## A search over pressure for a chosen density of Al3CoCu2 (Fmm2)

This search concerned the pressure needed for Al3CoCu2 (Fmm2) to reach a density of 5.71 g/cm³, within 0.02 g/cm³. The density was calculated with PBEsol, using VASP 6.6.1. Only the settings 0, 2.5, 5 and 10 GPa were available for the runs.

At 0 GPa, the first run gave 5.54 g/cm³. Because pressure raises the density, and the value obtained so far was too low, the appropriate next setting was 2.5 GPa. It gave 5.67 g/cm³. Since the last step had not gone far enough, the search continued in the same direction to 5 GPa, which gave 5.79 g/cm³. Although the target of 5.71 g/cm³ fell between the results for the neighbouring settings 2.5 GPa and 5 GPa, both missed it by more than the tolerance. The best of them was 2.5 GPa, which gave 5.67 g/cm³. A linear estimate put the target at about 3.3 GPa.